A search among crystals of space group P4/mmm for a wanted value of elastic constant C33

The aim was to find, among 11 crystals of space group P4/mmm, a crystal whose elastic constant C33 is 105 GPa to within 8 GPa. Each candidate was calculated separately using MACE-MPA-0 in MACE 0.3.16. Earlier calculations provide the volume per atom for every candidate, as shown in the following table.

| candidate | volume per atom (Å³) |
|---|---|
| Fe4Co4CN | 10.44 |
| Co2NiIr | 12.08 |
| ZrSnPb2O6 | 14.43 |
| Mn2InAu | 17.10 |
| TaCo2Ru | 13.09 |
| Al5Mo3 | 15.10 |
| Ti2NbMoN4 | 10.12 |
| VWGe4 | 15.15 |
| KLaTi2O6 | 12.21 |
| ZrHfSiC | 16.23 |
| ZrCrCN | 10.66 |

Earlier results for crystals of space group P4/mmm show that those with a larger volume per atom mostly have a lower elastic constant C33, and this is used to guide the choice of candidates.

For the first candidate, Fe4Co4CN, the elastic constant C33 comes out as 329 GPa. That is too high, so the next candidate should have a larger volume per atom: ZrHfSiC, at 16.23 Å³. It gave 340 GPa. The result for ZrHfSiC moved away from the target, against the rule of thumb, so the volume per atom is evidently not all that counts. Since the result is above the target, I chose a crystal with a larger volume per atom, namely Mn2InAu (17.10 Å³), which gave 103 GPa. With this result, the crystal sought has been found, after three runs.